The search covers 8 crystals of three elements, with the aim of finding a minimum direct gap of 1.249 eV (tolerance 0.100 eV). Candidates were calculated one after another with r2SCAN in GPAW 26.7.0. The structures used in these calculations had previously been relaxed with PBE.

The mean atomic mass of each candidate, known beforehand, is listed below.

| candidate | structure | mean atomic mass (u) |
|---|---|---|
| In3AsP2 | P3m1 | 80 |
| Al2SbP | P3m1 | 52 |
| Ge2SiN4 | R3m | 33 |
| YGaO3 | R-3c | 41 |
| Al4Sb3As | P-4m2 | 69 |
| Y2ZnSe4 | spinel | 80 |
| Cd4Te3Se | P-43m | 114 |
| Zr3HfO8 | P1 | 48 |

The choice of candidates relied on earlier results for crystals of three elements, in which the minimum direct gap is mostly smaller where the mean atomic mass is higher.

1. First, Y2ZnSe4 was calculated. The result is 0.690 eV.
2. Too low. Moving to a lower mean atomic mass, the next candidate is Al4Sb3As (69 u), which yields 1.257 eV.

The result matches the target of 1.249 eV within the tolerance, so this is the crystal sought.